Calculations with PBE in Quantum ESPRESSO are made, one candidate after another, to find which of 12 films with (10-10) faces reaches a surface energy of 1.67 J/m² within 0.09 J/m².

Listed below is the mean nearest-neighbour distance of each candidate, as found in earlier calculations.

| candidate | crystal structure | film | mean nearest-neighbour distance (Å) |
|---|---|---|---|
| Sc2Pb(10-10) | P6_3/mmc | 17.8 Å | 3.008 |
| TaW2(10-10) | P-3m1 | 3.9 Å | 2.510 |
| K3I2Br(10-10) | P-3m1 | 12.9 Å | 3.329 |
| RhBi(10-10) | NiAs type | 7.2 Å | 2.719 |
| ZnCo(10-10) | P6/mmm | 11.3 Å | 2.445 |
| TiPdGe(10-10) | P-62m | 9.6 Å | 2.568 |
| Zr2HfN3(10-10) | P-3m1 | 5.6 Å | 2.085 |
| YAl2N3(10-10) | P-3m1 | 5.4 Å | 1.888 |
| CsTlI2(10-10) | P-3m1 | 4.5 Å | 3.523 |
| YAgPb(10-10) | P-62m | 6.5 Å | 2.987 |
| Ca2PbF6(10-10) | P-3m1 | 10.4 Å | 2.301 |
| YAuSn(10-10) | P6_3mc | 16.3 Å | 2.877 |

Within films with (10-10) faces, earlier calculations show that a lower surface energy mostly accompanies a larger mean nearest-neighbour distance. Candidates are chosen with this in mind.

The first candidate is Zr2HfN3(10-10), for which the surface energy comes out as 2.45 J/m². The value lies above the target. The search therefore turns to TaW2(10-10), whose mean nearest-neighbour distance of 2.510 Å is larger, and obtains 3.29 J/m². The result for TaW2(10-10) moved away from the target, contrary to the rule of thumb. The mean nearest-neighbour distance is therefore not the only factor, and the search continues. As the result exceeds the target, the next candidate should have a larger mean nearest-neighbour distance. K3I2Br(10-10), with 3.329 Å, gives 0.26 J/m². On a linear estimate from the two most recent results, the target corresponds to a mean nearest-neighbour distance near 2.948 Å. The closest remaining candidate is YAgPb(10-10), at 2.987 Å. Its result is 1.05 J/m². A straight line through the last two results places the target at a mean nearest-neighbour distance of about 2.719 Å. Of the remaining candidates, RhBi(10-10) comes nearest (2.719 Å), and it gives 0.76 J/m². This runs counter to the guiding tendency: RhBi(10-10) is further from the target than before. The mean nearest-neighbour distance accounts for the result only in part, and the search continues. Since the value is too low, TiPdGe(10-10) is calculated next, its mean nearest-neighbour distance (2.568 Å) being smaller. The result is 1.71 J/m². This crystal is the one sought, and the search concludes after six runs.